Calculations with PBEsol in GPAW 26.7.0 are used to find at which biaxial strain in the (100) plane the mean nearest-neighbour distance of Sn3SeS2 (Immm) comes to 2.8670 Å, within 0.0030 Å. The available settings are -3, -2, -1 and 0 %. No other settings can be run.

A first calculation at 0 % yields 2.8734 Å.

The current result is too high. It is known that stretching a crystal usually moves its atoms apart. This points to -1 %, which gives 2.8667 Å.

This is within the tolerance, so the search ends.